For Au (fcc), the uniaxial strain along z was sought at which the energy above the undeformed crystal equalled 1.7 meV/atom to within 0.4 meV/atom. The runs used r2SCAN in the unnamed code. Only the settings +0.5, +1, +1.5, +2, +2.5 and +3 % were available for the runs.

At +2 %, the first run gave 3.4 meV/atom. The run left the value too high. As the energy rises as the crystal is deformed further, the setting was moved to +1 %, and the result was 0.9 meV/atom. The runs at +1 % and +2 % enclosed the target. A run at +1.5 %, between them, gave 1.9 meV/atom. This was within the tolerance of the target, and the search ended after three runs.

All runs were recorded in the following table in the sequence in which they were made.

```
strain (%),energy above the undeformed crystal (meV/atom)
2,3.4
1,0.9
1.5,1.9
```